This memo tracks a search on Sn2Se6C (C222). The pressure is varied until the volume per atom is 27.8 Å³ within 0.2 Å³. All runs use PBEsol in GPAW. We can run at 0, 1.5, 3, 4.5 and 6 GPa and at no other setting.

Start at 0 GPa. Result: 32.8 Å³. It is known that pressure lowers the volume per atom. The value is too high, so 1.5 GPa is the next setting. It gives 31.1 Å³.

The last two points, joined by a straight line, hit the target near 4.4 GPa. Next run: 4.5 GPa. Result: 28.8 Å³. By a straight line through the last two results, the target lies at about 5.8 GPa. Closest setting: 6 GPa. It gives 27.8 Å³. The result is close enough to 27.8 Å³. The search ends here, after four runs.